Calculations with PBEsol in VASP 6.6.1 determine the biaxial strain in the (001) plane at which the in-plane stress of GaInH6N2F6 (Cm) comes to −0.55 GPa, within 0.10 GPa. Settings other than -2, -1, +1 and +2 % are not available.

First run: −2 %, with −1.28 GPa.

With the value too low and given that more stretching needs more tensile stress, the next run uses −1 %. It gives −0.61 GPa. The result is within the tolerance, so the search stops here, after two runs.